Question: at which biaxial strain in the (0001) plane does the volume per atom of Ga3PO7 (R3m) reach 11.927 Å³, within 0.020 Å³? Answered by calculations with PBE in VASP. The admissible settings are 0, +1, +2 and +3 %, and no others.

First run, at +2 %: 11.788 Å³.

The value is too low. Given that stretching a crystal usually gives it more volume, the appropriate next setting is +3 %. The run with +3 % gives 11.923 Å³.

The target is 11.927 Å³, and this result is within the tolerance. Total: two runs.